Candidates are 10 films with (11-20) faces. Want surface energy at 1.3 J/m², within 0.1 J/m². PET-OMAD-S in UPET, one at a time. Mean nearest-neighbour distance of the candidates, from earlier calculations:

| candidate | crystal structure | film | mean nearest-neighbour distance (Å) |
|---|---|---|---|
| Al2In(11-20) | CdI2 type | 4.5 Å | 2.884 |
| InAg(11-20) | P3m1 | 7.8 Å | 2.780 |
| Ta2Nb2C3(11-20) | R3m | 6.2 Å | 2.080 |
| Al3GaO6(11-20) | R-3 | 9.7 Å | 1.824 |
| Be(11-20) | hcp | 6.8 Å | 2.178 |
| Zn3CuAg(11-20) | P3m1 | 6.4 Å | 2.498 |
| Ti4C3N(11-20) | R-3m | 4.5 Å | 2.076 |
| NbMoN2(11-20) | P-6m2 | 7.2 Å | 2.092 |
| Hf2SN2(11-20) | P6_3/mmc | 3.6 Å | 2.105 |
| Si3GeSn2C4(11-20) | P3m1 | 6.9 Å | 1.970 |

Among films with (11-20) faces, earlier results link a larger mean nearest-neighbour distance to a lower surface energy in most cases. The choice follows this.

First candidate: Al3GaO6(11-20). Surface energy: 1.7 J/m².

Too high. Next comes Si3GeSn2C4(11-20), whose mean nearest-neighbour distance is larger at 1.970 Å. Its result is 1.3 J/m².

This crystal is the one we wanted. Search done after two runs.